Selection by minimum direct gap among crystals that contain selenium

The minimum direct gap of 12 crystals that contain selenium is computed candidate by candidate at the LDA level in GPAW 26.7.0 until a value of 0.394 eV within 0.070 eV is obtained. The mean atomic mass of each candidate, known beforehand, is listed below.

| candidate | structure | mean atomic mass (u) |
|---|---|---|
| SrCu2Se2 | I4/mmm | 74.5 |
| LiAlSe2 | R-3m | 48.0 |
| LiYSe2 | R-3m | 63.4 |
| CsHgSbSe3 | Cmc2_1 | 115.4 |
| Be2Cd2SeS3 | Pmm2 | 52.2 |
| GaInSeS | P-6m2 | 73.9 |
| Bi2TeSe2 | R-3m | 140.7 |
| CdPb2Se3 | P-3m1 | 127.3 |
| Zn2BeSe3 | I-4m2 | 62.8 |
| Sn4SeS7 | R3m | 64.9 |
| InSbTeSe2 | R3m | 104.4 |
| MgHgTeSe | R3m | 107.9 |

Earlier results for crystals that contain selenium show that a higher mean atomic mass mostly goes with a smaller minimum direct gap, and this trend is used to guide the choice of candidates.

The search begins with LiYSe2, for which a minimum direct gap of 2.501 eV is calculated. As the result is too high, Bi2TeSe2 is calculated next, its mean atomic mass of 140.7 u being higher. It yields 0.382 eV. With this value, the target of 0.394 eV is reached, and this crystal was taken as the answer after two runs.